My question here is simple: what strain along [1-100] under uniaxial stress brings the uniaxial stress of LaAlS3 (R-3c) to -0.924 GPa, give or take 0.200 GPa? To find out, I ran HSE06 calculations in VASP. The settings available to me were limited to -3, -1.5, +1.5 and +3 %.

I began with +3 %, which gives 2.362 GPa.

So far the value was too high. It is well established that more stretching needs more tensile stress, so the next setting to try was -1.5 %, and it gave -0.882 GPa.

That result lies within the tolerance, so two runs were all it took.